### Selection from crystals that contain selenium by band gap

We search 13 crystals that contain selenium for one with a band gap of 3.305 eV to within 0.040 eV, computing each candidate in turn with HSE06@PBE in GPAW 26.7.0. The crystal structures were relaxed beforehand with r2SCAN+D3(BJ).

Each candidate's mean atomic mass, known in advance, is given in the table.

```json
[
  {"candidate": "Sn3Se5S", "structure": "Cm", "mean atomic mass (u)": 87.0},
  {"candidate": "Mo4Se5S3", "structure": "Cm", "mean atomic mass (u)": 72.9},
  {"candidate": "InSe", "structure": "P6_3/mmc", "mean atomic mass (u)": 96.9},
  {"candidate": "WMo2Se6", "structure": "Cm", "mean atomic mass (u)": 94.4},
  {"candidate": "Ga2SeS", "structure": "R3m", "mean atomic mass (u)": 62.6},
  {"candidate": "W4Se7S", "structure": "P3m1", "mean atomic mass (u)": 110.0},
  {"candidate": "Al8Se5S3", "structure": "Cm", "mean atomic mass (u)": 44.2},
  {"candidate": "HfSn4Se10", "structure": "P-3m1", "mean atomic mass (u)": 96.2},
  {"candidate": "ZrHfSe4", "structure": "P2/c", "mean atomic mass (u)": 97.6},
  {"candidate": "HSe", "structure": "P4_12_12", "mean atomic mass (u)": 40.0},
  {"candidate": "In4Se3S", "structure": "Pm", "mean atomic mass (u)": 91.0},
  {"candidate": "In4SeS3", "structure": "P1", "mean atomic mass (u)": 79.3},
  {"candidate": "PtSnSe2S2", "structure": "P3m1", "mean atomic mass (u)": 89.3}
]
```

Prior data on crystals that contain selenium link a higher mean atomic mass with a smaller band gap in most cases. This relation directs the search.

The first candidate is Mo4Se5S3, with a band gap of 1.350 eV. Too low: the next candidate needs a lower mean atomic mass. HSe, at 40.0 u, yields 3.317 eV. This crystal meets the target of 3.305 eV within the tolerance, so the search stops here.